### Screening crystals of four elements for a given minimum direct gap

Which of these 13 crystals of four elements has a minimum direct gap of 0.770 eV, within 0.080 eV? We calculate the minimum direct gap with rSCAN in GPAW 26.7.0, one candidate at a time. Keep in mind that the structures were not relaxed with the same method: the relaxation was done with PBEsol.

Here are the candidates together with their known mean atomic mass.

```json
[
  {"candidate": "In3SbAsP (Cm)", "mean atomic mass (u)": 95.35},
  {"candidate": "Ga2InBiO6 (P-3m1)", "mean atomic mass (u)": 55.92},
  {"candidate": "ScAl2InSe6 (R3)", "mean atomic mass (u)": 68.76},
  {"candidate": "AlGa2PN2 (I-4m2)", "mean atomic mass (u)": 37.57},
  {"candidate": "Cd4TeSe2S (Pmm2)", "mean atomic mass (u)": 95.91},
  {"candidate": "AlGaInP3 (Imm2)", "mean atomic mass (u)": 50.74},
  {"candidate": "Ba3TiAl2O8 (Cm)", "mean atomic mass (u)": 45.84},
  {"candidate": "Al2GaAsP2 (I-4m2)", "mean atomic mass (u)": 43.43},
  {"candidate": "Sc2GaInO6 (P-3m1)", "mean atomic mass (u)": 37.04},
  {"candidate": "AlGaInN3 (P3m1)", "mean atomic mass (u)": 42.26},
  {"candidate": "ZnCd2SeS2 (Imm2)", "mean atomic mass (u)": 72.22},
  {"candidate": "Zn4TeSe2S (Pm)", "mean atomic mass (u)": 72.39},
  {"candidate": "Al2InSb2As (I-4m2)", "mean atomic mass (u)": 81.20}
]
```

For crystals of four elements, earlier results give a useful rule: the mean atomic mass and the minimum direct gap mostly move in opposite directions, so a higher mean atomic mass points to a smaller minimum direct gap. We let this guide the search.

We start with Al2GaAsP2. Its minimum direct gap is 2.044 eV. That is too high, so we turn to a crystal with a higher mean atomic mass: Al2InSb2As, with 81.20 u. It gives 0.781 eV. So this crystal fits the target within the tolerance, and we stop here.